There are 11 crystals with the Heusler structure to choose from, and the target is a longitudinal speed of sound of 6.2 km/s, within 0.1 km/s. Each candidate gets its own PET-OMAD-S calculation in UPET 0.3.1.

Earlier calculations already give the volume per atom of each candidate, as the table shows.

| candidate | volume per atom (Å³) |
|---|---|
| VInFe2 | 12.8 |
| AlRu2Mo | 13.9 |
| Al2NiRu | 12.4 |
| VAlFe2 | 11.2 |
| HfAlPd2 | 16.0 |
| YInAg2 | 20.3 |
| TiAlCu2 | 13.2 |
| LiAl2Pd | 13.8 |
| LuZrRu2 | 17.2 |
| ScGaPd2 | 15.6 |
| Al2CoCu | 12.0 |

Earlier results for crystals with the Heusler structure show that those with a larger volume per atom mostly have a lower longitudinal speed of sound, which helps guide the choice.

The first candidate is YInAg2, and its longitudinal speed of sound comes out as 3.7 km/s. Below the target, then. Next in line is LiAl2Pd, chosen for its smaller volume per atom of 13.8 Å³, and it gives 5.7 km/s. Joining the last two results with a straight line points to a volume per atom of roughly 12.2 Å³. That makes Al2CoCu, with 12.0 Å³, the next choice. It returns 6.1 km/s. That matches the target of 6.2 km/s, so this crystal is the one sought.